**Finding the strain along [1-100] under uniaxial stress that gives Ti4AlAsC2 (P-6m2) a desired volume per atom**

The question here is at which strain along [1-100] under uniaxial stress the volume per atom of Ti4AlAsC2 (P-6m2) reaches 13.29 Å³, within 0.01 Å³. Calculations with PBEsol in Quantum ESPRESSO are used to answer it. Calculations are available only at the following settings: 0, +1, +2 and +3 %.

At +3 %, the first run gives 13.44 Å³. With the result too high, we can rely on a simple physical fact: stretching a crystal usually gives it more volume. The setting that this suggests next is +1 %, and it gives 13.34 Å³.

A straight line through the last two runs reaches the target at about 0.0 %. The nearest available setting is 0 %, which gives 13.29 Å³. With that, the target is met within the tolerance, and the search ends.